Suppose we need a Young's modulus of 320 GPa, within 10 GPa, and have 12 crystals of two elements to choose from. Using RPBE in SIESTA 5.4.2, we calculate the Young's modulus of one candidate after another.

Earlier calculations give the formation energy of each candidate:

| candidate | structure | formation energy (eV/atom) |
|---|---|---|
| Al2Co | I4/mmm | −0.41 |
| Sr3In | Fm-3m | −0.25 |
| AlSb | zinc blende | −0.22 |
| Al2O3 | R-3c | −2.82 |
| ZrC | NiAs type | −0.78 |
| HfN | rock salt | −1.74 |
| HfN | NiAs type | −1.40 |
| ZrC | rock salt | −0.95 |
| HfN | WC type | −1.36 |
| GaAs | rock salt | −0.03 |
| AlSb | wurtzite | −0.21 |
| MgPb3 | P-6m2 | −0.01 |

For crystals of two elements, earlier results suggest that the Young's modulus is mostly lower when the formation energy is higher. We let this guide the search.

We start with AlSb (wurtzite). Its Young's modulus comes out as 74 GPa. The result is below the target, so we move to a lower formation energy. The crystal HfN (rock salt), at −1.74 eV/atom, gives 377 GPa. Draw a straight line through the last two results: it reaches the target at a formation energy of about −1.45 eV/atom. Among those left, HfN (NiAs type) with −1.40 eV/atom is nearest. Its result is 319 GPa. This crystal meets the target within the tolerance, and the search ends after three runs.